**A search over pressure for a given minimum direct gap in MgZn2Cd2S5 (R3m)**

For MgZn2Cd2S5 (R3m), we look for the pressure that brings the minimum direct gap to 1.854 eV, allowing a tolerance of 0.010 eV. Each run is a calculation with WC in SIESTA. We should keep in mind that runs can only be made at the following settings: 0, 2, 4 and 6 GPa.

At 4 GPa, the starting point, the result is 1.792 eV.

We are too low, but one run does not show which direction raises the value. A second run at 2 GPa gives 1.722 eV.

A straight line through the last two runs reaches the target at about 5.8 GPa. The nearest available setting is 6 GPa, and it gives 1.850 eV.

That lies within the tolerance of the target, so the search ends here.